Which of these 12 crystals of three elements has a band gap of 0.8 eV, within 0.1 eV? I calculate the band gap one candidate at a time, with rSCAN in GPAW. The structures were relaxed beforehand with r2SCAN.

The mean atomic mass is known in advance for all candidates:

| candidate | mean atomic mass (u) |
|---|---|
| Ti4Si7Ge (C2) | 38.39 |
| HfWO5 (Pm) | 63.19 |
| Li2AgBi (F-43m) | 82.68 |
| TaSbO5 (Cmcm) | 54.67 |
| Ga2InP3 (Cm) | 57.86 |
| TaAlO4 (I4_1md) | 45.32 |
| AlGaBi2 (Pmc2_1) | 128.67 |
| ZnCd5Te6 (P31m) | 116.09 |
| KSnAs (P6_3mc) | 77.58 |
| HfSnS4 (Imma) | 70.91 |
| Ga2AsP (Cm) | 61.34 |
| BeSeO4 (I-4) | 25.33 |

My choice follows earlier results for crystals of three elements, in which the band gap is mostly smaller where the mean atomic mass is higher.

I begin with Ga2AsP and get a band gap of 1.4 eV. The result is above the target, so the next pick has a higher mean atomic mass. That is HfSnS4, with 70.91 u, and it gives 0.7 eV. This crystal meets the target. Done after two runs.